Selection of films that contain gallium with a given surface energy

Using PBE in VASP, the surface energy of 10 films that contain gallium is calculated one candidate at a time until one lies within 0.01 J/m² of 0.46 J/m².

The mean nearest-neighbour distance of each candidate, known from earlier calculations, is listed below.

\begin{tabular}{lrrr}
\hline
candidate & crystal structure & film & mean nearest-neighbour distance (Å) \\
\hline
GaAlSb2(010) & Pmc2\_1 & 7.6 Å & 2.658 \\
BaLaGaO4(100) & I4mm & 4.0 Å & 2.157 \\
AlGaSbAs(010) & Cm & 4.2 Å & 2.483 \\
Ga5Sb4As(100) & Imm2 & 6.5 Å & 2.608 \\
Ga2SbP(11-20) & R3m & 6.2 Å & 2.451 \\
GaIn2Sb2As(010) & Imm2 & 13.5 Å & 2.668 \\
AlGaIn2Sb4(11-20) & R3m & 4.6 Å & 2.718 \\
Ga4InAs5(100) & Imm2 & 4.1 Å & 2.454 \\
GaAl3N4(010) & Cm & 6.3 Å & 1.839 \\
Ga2Ni3Sb2(110) & C2/m & 3.6 Å & 2.369 \\
\hline
\end{tabular}

Among films that contain gallium, a larger mean nearest-neighbour distance has mostly gone with a lower surface energy in earlier results, and the search uses this as a guide.

The search begins with GaAl3N4(010). Its surface energy is 2.04 J/m². The value is too high, so we turn to GaIn2Sb2As(010), whose mean nearest-neighbour distance is larger at 2.668 Å. Its result is 0.38 J/m². A straight line through the last two results puts the target at a mean nearest-neighbour distance of about 2.628 Å. Of the remaining candidates, Ga5Sb4As(100) comes nearest (2.608 Å) and gives 0.49 J/m². A linear estimate from the last two results places the target near a mean nearest-neighbour distance of 2.624 Å. The closest remaining candidate is GaAlSb2(010), at 2.658 Å, with 0.46 J/m². This crystal meets the target of 0.46 J/m² within the tolerance, and the search stops.